This memo tracks a search through 14 crystals that contain yttrium for a Debye temperature of 467 K, within 10 K. Each candidate is run separately with MACE-MPA-0 in MACE 0.3.16. For each candidate, the mean nearest-neighbour distance from earlier calculations is listed below.

\begin{tabular}{lrr}
\hline
candidate & structure & mean nearest-neighbour distance (Å) \\
\hline
YRh & CsCl type & 2.98 \\
YBi2ClO4 & P4/mmm & 2.42 \\
Y3AlO & Pm-3m & 2.58 \\
YPtSn2 & P4/mmm & 3.14 \\
LuYSc2Ta4O16 & C2 & 1.96 \\
YScN2 & P4/nmm & 2.27 \\
LiYHf2O6 & P4/mmm & 2.19 \\
Y2Fe3CoB4 & C222 & 2.18 \\
Y4GaN5 & R-3m & 2.38 \\
YAl2InO6 & R3 & 2.00 \\
Y4BiSb3 & Pm-3m & 3.13 \\
YScGaN3 & P3m1 & 2.25 \\
Y3Sc2AlN6 & Cm & 2.22 \\
YScGa2O6 & P2\_1/c & 1.93 \\
\hline
\end{tabular}

Earlier results for crystals that contain yttrium show that a larger mean nearest-neighbour distance mostly goes with a lower Debye temperature. We use that to guide the choice.

For the first candidate, Y3AlO, the Debye temperature is 395 K.

Too low. Next is Y4GaN5, whose mean nearest-neighbour distance is smaller at 2.38 Å, and it gives 461 K.

This crystal fits the requirement, which wraps up the search after two runs.